We want the strain along [001] under uniaxial stress at which FeNi (P4/mmm) has a mean nearest-neighbour distance of 2.4453 Å, with a tolerance of 0.0010 Å. Each run is a PBEsol calculation in VASP. Only the following settings can be used in a run: 0, +1, +2 and +3 %.

We start at 0 %. The result is 2.4730 Å. The result of the first run, made at the edge of the range of settings, was above the target. This leaves settings on one side only. Of these, +2 % is run next, with the result 2.4545 Å. A straight line through the last two runs reaches the target at about +3.0 %. The nearest available setting is +3 %, and it gives 2.4457 Å. The result meets the target of 2.4453 Å within the tolerance. The search stops here.